Using the unnamed code with PBE+D3(BJ), we determine the pressure at which the shortest interatomic distance of PtSe2 (CdI2 type) comes to 2.516 Å, allowing a tolerance of 0.004 Å. Runs are limited to -2, -1, 0, 2.1, 4.5, 9, 15, 22.5 and 30 GPa, and no intermediate settings are available.

Starting at 22.5 GPa, we obtain 2.450 Å. Physically, pressure usually brings the atoms closer together. As the value so far is too low, the next run was made with 15 GPa, which yields 2.471 Å. A linear estimate from the last two results places the target near -1.1 GPa. We therefore run at -1 GPa, the closest available setting, and obtain 2.530 Å. A straight line through the last two runs reaches the target at about 2.8 GPa. The nearest available setting is 2.1 GPa, which gives 2.517 Å. The result is within the tolerance of the target value, so no further runs are needed.